# Finding a crystal with a chosen band gap among crystals that contain arsenic

Among 15 crystals that contain arsenic, one with a band gap of 0.462 eV (tolerance 0.050 eV) is sought. Each candidate is calculated separately, PBE in ABINIT. The calculations used structures previously relaxed with PBEsol. The mean atomic mass is already known for every candidate:

<table>
<tr><th>candidate</th><th>structure</th><th>mean atomic mass (u)</th></tr>
<tr><td>In4AsP3</td><td>P-43m</td><td>78</td></tr>
<tr><td>Al4As3P</td><td>P-43m</td><td>45</td></tr>
<tr><td>AlBAsN</td><td>R3m</td><td>32</td></tr>
<tr><td>MgSiAs2</td><td>I-42d</td><td>51</td></tr>
<tr><td>BAs</td><td>zinc blende</td><td>43</td></tr>
<tr><td>B4SbAsP2</td><td>Cm</td><td>38</td></tr>
<tr><td>GaAs</td><td>wurtzite</td><td>72</td></tr>
<tr><td>SrCd2As2</td><td>P-3m1</td><td>92</td></tr>
<tr><td>AlIn3SbAs3</td><td>P3m1</td><td>90</td></tr>
<tr><td>InAs</td><td>wurtzite</td><td>95</td></tr>
<tr><td>AlAs</td><td>zinc blende</td><td>51</td></tr>
<tr><td>GaInSbAs</td><td>Pmn2_1</td><td>95</td></tr>
<tr><td>AlGaAsP3</td><td>P3m1</td><td>44</td></tr>
<tr><td>AlIn2Sb2As</td><td>P3m1</td><td>96</td></tr>
<tr><td>AlIn3As4</td><td>Cm</td><td>84</td></tr>
</table>

For crystals that contain arsenic, earlier results link mean atomic mass and band gap: where the mean atomic mass is higher, the band gap is mostly smaller. This sets the order of the search.

The first candidate is AlIn3As4. Its band gap comes out as 0.147 eV. To bring the value up, GaAs is chosen for its lower mean atomic mass (72 u). Result: 0.486 eV. This crystal matches the target within the tolerance, which ends the search after two runs.